### Screening crystals that contain oxygen for a chosen value of density

Which of these 12 crystals that contain oxygen has a density of 8.21 g/cm³, within 0.10 g/cm³? I answered this with PBEsol calculations in VASP 6.6.1, one candidate after another.

For each candidate the table gives the known mean atomic mass.

| candidate | structure | mean atomic mass (u) |
|---|---|---|
| Sr4SO3 | Pm-3m | 53.82 |
| TaNb2WO8 | Pmmm | 56.55 |
| NbVRu2O8 | Pm | 39.50 |
| HfTi3O8 | Cmmm | 37.51 |
| KLiTa2O6 | Pmm2 | 50.39 |
| ScTaPb2O6 | Imm2 | 73.63 |
| SnAsO3 | Fm-3m | 48.33 |
| CsBiO3 | cubic perovskite | 77.98 |
| CeLuO3 | P3m1 | 72.62 |
| Al3InCd2O8 | Cm | 39.18 |
| ZrHf2NbO8 | Pmm2 | 55.76 |
| Dy2TaNbO8 | P2 | 60.57 |

For crystals that contain oxygen, earlier results suggest that the density is mostly higher when the mean atomic mass is higher. I pick the next candidate with this in mind.

The first candidate is CeLuO3, and its density comes out as 8.89 g/cm³.

That is too high, so I take a crystal with a lower mean atomic mass: Dy2TaNbO8, with 60.57 u. It gives 8.28 g/cm³.

This is the crystal I was looking for.